We want the static permittivity of TiO2 (I4_1/amd) at 41.32, within 0.40, and need the pressure that gets us there. Method: PBEsol, program: VASP. The available settings are limited to 0, 3, 6, 9 and 12 GPa, and the answer must be sought among these.

We started at 0 GPa and got 48.55.

Since the first run already used an extreme setting and its value was too high, the search can only move one way. 6 GPa is next and gives 43.08.

Drawing a straight line through the last two points puts the target near 7.9 GPa. So next is 9 GPa: 41.56.

That matches 41.32 within the tolerance. Search finished.